Search among crystals that contain tantalum for a target maximum zone-centre phonon frequency without LO shift

Among 16 crystals that contain tantalum, I searched for one with a maximum zone-centre phonon frequency without LO shift within 30.0 cm⁻¹ of 538.4 cm⁻¹, calculating the candidates one at a time with PET-OMAD-S in UPET 0.3.1.

Earlier calculations give the volume per atom of all candidates, as listed below.

| candidate | structure | volume per atom (Å³) |
|---|---|---|
| TiTaN2 | I4_1/amd | 9.9 |
| TaMoN | P3m1 | 12.5 |
| Ta2WN3 | P-6 | 11.0 |
| TaNb2C3 | Immm | 11.0 |
| TaVSiC | R3m | 12.5 |
| TiTaCuRu | F-43m | 14.7 |
| TaNbAs2 | R-3m | 17.8 |
| Ta2WCN2 | Pm | 11.2 |
| NaTaN2 | R-3m | 11.8 |
| TiTaRe2 | Pmmm | 15.3 |
| TaAl2Cu | I4/mmm | 15.1 |
| Ta3Ga2 | P4/mbm | 16.2 |
| TaNb2VC4 | I-4m2 | 10.5 |
| TiTaSiGe | Pmm2 | 15.6 |
| TaInO4 | I4_1/amd | 12.2 |
| Li2TaAsO6 | P4/m | 10.3 |

For crystals that contain tantalum, earlier results indicate that a larger volume per atom mostly goes with a smaller value of maximum zone-centre phonon frequency without LO shift, and I chose the candidates with this in mind. I started with TiTaSiGe, which gives 421.7 cm⁻¹. That is too low, so I turned next to a crystal with a smaller volume per atom: TaAl2Cu, whose volume per atom is 15.1 Å³. It gives 336.0 cm⁻¹. The rule of thumb failed for TaAl2Cu, whose result moved away from the target. The volume per atom is not the only factor, so I went on with the search. Since the result is too low, the next candidate has a smaller volume per atom. I chose TaMoN (12.5 Å³), which gives 542.1 cm⁻¹. This crystal meets the target of 538.4 cm⁻¹, and I ended the search here.